# Selecting among films that contain indium by their surface energy

The question addressed here is which of 13 films that contain indium reaches a surface energy of 0.20 J/m², allowing a deviation of 0.02 J/m². Candidates were calculated singly with PBEsol in VASP 6.6.1. For each candidate, the mean nearest-neighbour distance has already been calculated. These values are collected below.

\begin{tabular}{lrrr}
\hline
candidate & crystal structure & film & mean nearest-neighbour distance (Å) \\
\hline
In5Sb2As3(100) & I-4m2 & 6.7 Å & 2.6961 \\
In5AsP2N2(100) & I-4m2 & 7.9 Å & 2.3029 \\
InBr(010) & Cmcm & 6.0 Å & 2.9702 \\
RbInS2(110) & I-42d & 7.8 Å & 2.6010 \\
KInS2(11-20) & R-3m & 3.9 Å & 2.6584 \\
GaIn4P5(100) & Imm2 & 6.1 Å & 2.4578 \\
Ga2InAs2P(100) & Imm2 & 4.0 Å & 2.3846 \\
Ga5InAs6(10-10) & P31m & 18.2 Å & 2.4520 \\
Ga2InP3(100) & I-4m2 & 3.9 Å & 2.3219 \\
GaIn4As4P(11-20) & R3m & 4.2 Å & 2.5044 \\
GaInTe2(11-20) & R-3m & 4.2 Å & 2.7914 \\
Ga2In2SbAs3(11-20) & R3m & 10.6 Å & 2.5324 \\
GaIn2P3(010) & Imm2 & 18.2 Å & 2.4226 \\
\hline
\end{tabular}

Within films that contain indium, the mean nearest-neighbour distance and the surface energy have mostly moved in opposite directions in earlier results, those with a larger mean nearest-neighbour distance having a lower surface energy. The next candidate is chosen accordingly. The first candidate is GaIn4P5(100), whose surface energy comes out as 0.75 J/m². As the result exceeds the target, the search moves to a larger mean nearest-neighbour distance. The next candidate, InBr(010) (2.9702 Å), yields 0.13 J/m². The next candidate is GaInTe2(11-20), selected for its smaller mean nearest-neighbour distance of 2.7914 Å, since the previous value was too low. Its result is 0.21 J/m². This crystal meets the target within the tolerance and is the one sought.